Choice of the share of Se replaced by S for a wanted maximum zone-centre vibration frequency in Ga2TeSe (single layer)

The maximum zone-centre vibration frequency of Ga2TeSe (single layer) is to be brought to 296.37 cm⁻¹, within 1.00 cm⁻¹. The required share of Se replaced by S is found by runs with PBEsol, done in GPAW 26.7.0. Available settings: 0, 33.3, 66.7 and 100 %. No other settings can be run.

First, 66.7 % is tried. It gives 311.82 cm⁻¹. Too high a value is obtained. One run does not show the direction. A second run is therefore made at 0 %, with 296.87 cm⁻¹. This is within the tolerance, and the search ends.